The volume per atom of ZnS (wurtzite) is to be brought to 20.282 Å³, within 0.010 Å³, by varying the strain along [0001] under uniaxial stress. Each run is a PET-OMat-S calculation in UPET 0.3.1. The accessible settings are limited to -1, -0.5, 0, +0.5 and +1 %.

The search starts at 0 %, which gives 20.226 Å³. The result so far is too low. As stretching a crystal usually gives it more volume, the search moves to +1 %, which yields 20.332 Å³. A linear estimate from the last two runs gives about +0.53 %. The next run uses the nearest setting, +0.5 %, and gives 20.276 Å³. This lies within the tolerance of the target, so no further run is needed. Total: three runs.